The search covers 11 films with (10-10) faces, looking for one with a work function of 4.984 eV, within 0.070 eV. Each candidate is calculated separately with LDA in Quantum ESPRESSO. The table shows the mean nearest-neighbour distance for every candidate, taken from earlier calculations.

| candidate | crystal structure | film | mean nearest-neighbour distance (Å) |
|---|---|---|---|
| TaMoN2(10-10) | P-3m1 | 9.9 Å | 2.12 |
| ZrTiN2(10-10) | R-3m | 3.6 Å | 2.03 |
| Sc2VN3(10-10) | P-3m1 | 10.5 Å | 2.03 |
| Fe4Ni3Ru2(10-10) | – | 10 Å, Ru at the surface | 2.35 |
| Cu3Pt3Si2Sn4(10-10) | – | 11 Å, Si at the surface | 2.53 |
| AlCo2Pb2(10-10) | P-3m1 | 6.9 Å | 2.43 |
| Cu3Pt3Ge2Sn4(10-10) | – | 11 Å, Ge at the surface | 2.57 |
| Mg2CdO3(10-10) | P-3m1 | 5.3 Å | 1.94 |
| TiMoN2(10-10) | P-3m1 | 12.2 Å | 2.07 |
| Ti(10-10) | P6/mmm | 9.0 Å | 2.61 |
| Hf3CN2(10-10) | P-3m1 | 11.0 Å | 2.14 |

Earlier results for films with (10-10) faces show that those with a larger mean nearest-neighbour distance mostly have a larger work function. This guides the choice of the next candidate.

For TaMoN2(10-10), the first candidate, the result is 4.558 eV. Since the result is too low, the search turns to Fe4Ni3Ru2(10-10), whose mean nearest-neighbour distance is larger at 2.35 Å. Its result is 5.024 eV. This crystal meets the target, and the search stops here.